### Matching a wanted ionisation energy within a set of films with (110) faces

Among 10 films with (110) faces, one was sought whose ionisation energy came to 6.156 eV, to within 0.100 eV. The candidates were calculated one by one with PBE0@PBE, using GPAW. All structures used here had first been relaxed with PBE.

For each candidate, the band gap was available from previous calculations, as the table shows.

```
candidate      crystal structure                    film  band gap (eV)
LiSi2N3(110)                   –  9 Å, Li at the surface          5.671
GaInN2(110)                I-42d                   3.4 Å          3.059
CsKSnCl6(110)              F-43m                  14.9 Å          4.757
ZrSiO4(110)             I4_1/amd                   4.7 Å          6.614
CdTe(110)            zinc blende                   7.0 Å          2.829
Cd2As2O7(110)               C2/m                  11.1 Å          4.302
SiC(110)             zinc blende         7.8 Å, H-capped          3.690
CaO(110)               rock salt                   6.8 Å          4.378
CdS(110)             zinc blende                   6.3 Å          3.332
SnS(110)                    Pnma                   5.7 Å          2.125
```

For films with (110) faces, earlier work had found that the ionisation energy tended to be higher when the band gap was larger. This served as a guide in choosing candidates.

For ZrSiO4(110), the first candidate, the ionisation energy was 9.433 eV. As the value was above the target, CdS(110) was calculated next, having a smaller band gap, 3.332 eV. It gave 6.937 eV. A straight line through the last two results put the target at a band gap of about 2.305 eV. Of the candidates left, SnS(110) came nearest, at 2.125 eV, and it gave 6.047 eV. As the value was below the target, CdTe(110) was calculated next, having a larger band gap, 2.829 eV. It gave 6.130 eV. It was thus the crystal that had been looked for, with a result matching the target of 6.156 eV.